The aim is to find the pressure at which the lattice parameter b of Al6Cu2Rh (C2/m) reaches 5.880 Å, within 0.010 Å. Calculations with PET-OMat-S in UPET are used to answer this. Calculations are available only at the settings 0, 5, 10 and 15 GPa.

The first run, at 15 GPa, gives 5.714 Å. At this stage the value was too low. It is known that pressure usually shortens the lattice parameters. The search therefore turned to 5 GPa, and the result was 5.875 Å. That result is within the tolerance, and the search is complete after two runs.